So here's the problem: for Al4C3 (R-3m), what pressure gives a c-axis phonon-limited electron mobility at 300 K of 173.36 cm²/(V s), to within 2.00 cm²/(V s)? We'll work it out with PBEsol calculations in Quantum ESPRESSO 7.5. Mobilities combine HSE06 bands (VASP) with GGA electron–phonon couplings (Quantum ESPRESSO). Runs exist for 0, 4, 8, 12 and 16 GPa. Those are the only settings we can pick from.

Our first setting is 4 GPa, and it gives 141.78 cm²/(V s).

That's under the target, and a single run doesn't show the direction. So we try 8 GPa, and that gives 153.86 cm²/(V s).

A straight line through the last two results hits the target at roughly 14.5 GPa. The nearest setting to that is 16 GPa, which gives 173.84 cm²/(V s).

That is within the tolerance, so the search ends here, after three runs.

For reference, here is every run in the order it was made.

```
pressure (GPa)  c-axis phonon-limited electron mobility at 300 K (cm²/(V s))
4                                                                     141.78
8                                                                     153.86
16                                                                    173.84
```